The aim is to find which of 14 crystals of space group C2/m has a band gap of 0.843 eV, to within 0.100 eV. The band gap is calculated for one candidate at a time with optB88-vdW in VASP 6.6.1. All structures used here had previously been relaxed with PBE+D3(BJ).

Known values of mean atomic mass for the candidates are as follows.

| candidate | mean atomic mass (u) |
|---|---|
| As2Se3 | 77 |
| HfPtSe2S2 | 99 |
| Sb4TeSeO4 | 76 |
| LiGaCl4 | 36 |
| Sb2Te3 | 125 |
| Mo2SeS3 | 61 |
| LiBiCl4 | 60 |
| As2S3 | 49 |
| VPtS4 | 62 |
| TaWSe4 | 113 |
| As2Te3 | 107 |
| CuBiCl4 | 69 |
| VPtSe4 | 94 |
| ZrHf2S6 | 71 |

Among crystals of space group C2/m, a higher mean atomic mass has mostly gone with a smaller band gap in earlier results. The search uses this to pick the next candidate.

1. The first calculation, for VPtSe4, gives a band gap of 0.000 eV.
2. This is too low, so a crystal with a lower mean atomic mass is tried next: ZrHf2S6, whose mean atomic mass is 71 u. It gives 0.781 eV.

That matches the target of 0.843 eV, and the search stops after two runs.